Which of 12 crystals that contain indium has a formation energy of 0.373 eV/atom, within 0.090 eV/atom? We calculated the formation energy with PBEsol in GPAW, one candidate at a time. The following table gives the known mean atomic mass of each candidate.

```json
[
  {"candidate": "InN", "structure": "P6_3/mmc", "mean atomic mass (u)": 64.41},
  {"candidate": "ScInB2O6", "structure": "R-3", "mean atomic mass (u)": 27.74},
  {"candidate": "KInH2S2", "structure": "Pm", "mean atomic mass (u)": 36.68},
  {"candidate": "Al3InSbAs3", "structure": "Ima2", "mean atomic mass (u)": 67.79},
  {"candidate": "In2NiAg", "structure": "P3m1", "mean atomic mass (u)": 99.05},
  {"candidate": "KGa2In", "structure": "Heusler", "mean atomic mass (u)": 73.34},
  {"candidate": "In4AsN3", "structure": "P-43m", "mean atomic mass (u)": 72.03},
  {"candidate": "InAsOF5", "structure": "C2/m", "mean atomic mass (u)": 37.59},
  {"candidate": "InTlN2", "structure": "P3m1", "mean atomic mass (u)": 86.80},
  {"candidate": "AlIn2Sb2P", "structure": "Cm", "mean atomic mass (u)": 88.52},
  {"candidate": "InCuAu2Sn4", "structure": "Pmn2_1", "mean atomic mass (u)": 130.89},
  {"candidate": "AlIn4As2P3", "structure": "Cm", "mean atomic mass (u)": 72.90}
]
```

Earlier results for crystals that contain indium show that those with a higher mean atomic mass mostly have a higher formation energy. This trend was used to guide the choice among the candidates.

We began with In4AsN3, for which the formation energy is 0.124 eV/atom. The value lies below the target. The next candidate, AlIn4As2P3, has a higher mean atomic mass of 72.90 u and gives −0.269 eV/atom. The result for AlIn4As2P3 runs counter to the rule of thumb, and the mean atomic mass therefore cannot be the only consideration. Since the result is too low, InTlN2, whose mean atomic mass is higher at 86.80 u, was calculated next, giving 0.401 eV/atom. As this value matches the target within the tolerance, the search ends with this crystal, after three runs in total.